### Screening crystals of space group P3m1 by density

In this exercise, the density of 17 crystals of space group P3m1 is calculated one candidate at a time, using PBEsol in SIESTA 5.4.2, until one comes within 0.200 g/cm³ of 10.904 g/cm³.

The mean atomic mass needs no calculation, as it is known for all candidates. It is shown in the table below.

| candidate | mean atomic mass (u) |
|---|---|
| CdSnTeSe | 109.4 |
| NiAuPdSb | 121.0 |
| Ga3SbP2 | 65.5 |
| LaYO3 | 55.2 |
| Al3Ga3As5P | 58.0 |
| Hg2TeS | 140.2 |
| AlB2As2P | 38.2 |
| Si2Ge3Sn3 | 78.8 |
| GaB2PN2 | 25.1 |
| TiNb2SiC4 | 38.7 |
| ScAl4GaN6 | 25.6 |
| RbKGeF6 | 34.6 |
| AlGa2As3 | 65.2 |
| Si9Ge2C | 34.2 |
| TiV2MoN4 | 37.7 |
| ZrNbC | 65.4 |
| ZnCuS2 | 48.3 |

In earlier results for crystals of space group P3m1, crystals with a higher mean atomic mass have usually had a higher density. The search makes use of this trend.

We start with Si9Ge2C. Its density is calculated to be 2.976 g/cm³. Since the value is too low, we try NiAuPdSb, whose mean atomic mass is higher at 121.0 u. The result is 10.859 g/cm³. The target of 10.904 g/cm³ is met within the tolerance, so this is the crystal we wanted.